**Reaching a set in-plane stress in BaFeCoAs2 (I-4m2) by varying the biaxial strain in the (001) plane**

Goal: find the biaxial strain in the (001) plane at which BaFeCoAs2 (I-4m2) has an in-plane stress of 1.577 GPa (±0.200 GPa). All runs used MACE-MPA-0 in MACE 0.3.16. Runs are only available at -2, -1, +1 and +2 %.

At -1 % the result is -0.802 GPa. More stretching needs more tensile stress. With the current value too low, that points to +1 %, and the run there gives 0.730 GPa.

Drawing a straight line through the last two results gives about +2.1 %. At +2 %, the closest setting, the result is 1.446 GPa. That is within the tolerance, so the search stops here.